This section determines the pressure that gives MnCuO2 (P-1) a lattice parameter b of 2.9158 Å, within 0.0090 Å, from PBEsol calculations in VASP. The available settings are limited to 0, 2.5, 5 and 10 GPa.

At 0 GPa, the first calculation yields 3.0827 Å.

So far the result is too high. From physics, pressure usually shortens the lattice parameters. This points to 5 GPa, and the run gives 2.9893 Å.

A straight line through the last two runs reaches the target at about 8.9 GPa. The nearest available setting is 10 GPa, which gives 2.9102 Å.

This lies within the tolerance of the target, and the search ends here.